## Crystals that contain aluminium and their shear moduli: finding the one we needed

The question was which of 15 crystals that contain aluminium had a shear modulus of 147.8 GPa, within 5.0 GPa. We calculated the shear modulus one candidate at a time, with PBEsol in VASP.

From earlier calculations we already had the volume per atom of each candidate, listed below.

| candidate | volume per atom (Å³) |
|---|---|
| AlGaBiP (Pmm2) | 25.468 |
| YAl2InN4 (P2/m) | 10.825 |
| LuScAl2O6 (Fm-3m) | 9.529 |
| Al6Sb2As3P (Cm) | 24.444 |
| TiAl2B6 (R-3m) | 8.428 |
| AlGaF6 (R-3) | 11.334 |
| Al3GaSb4 (Pm) | 29.126 |
| AlIn3N4 (P-43m) | 14.071 |
| TiAlRu (I4mm) | 14.444 |
| AlCdAsSe (R3m) | 25.178 |
| Nb4Al2CN (P-3m1) | 14.054 |
| Al2Ga2InSb5 (Imm2) | 30.035 |
| AlGaNi2 (Heusler) | 11.771 |
| AlGa4Sb2As3 (R3m) | 25.159 |
| Al2GaInSb4 (R3m) | 30.415 |

We relied on a trend from earlier results for crystals that contain aluminium: a larger volume per atom mostly came with a lower shear modulus.

First up was Nb4Al2CN. Its shear modulus was 99.5 GPa. To bring the value up, the next pick had a smaller volume per atom. It was TiAl2B6, whose volume per atom was 8.428 Å³, and the result was 147.1 GPa. That matched 147.8 GPa, which made this the crystal we had been after.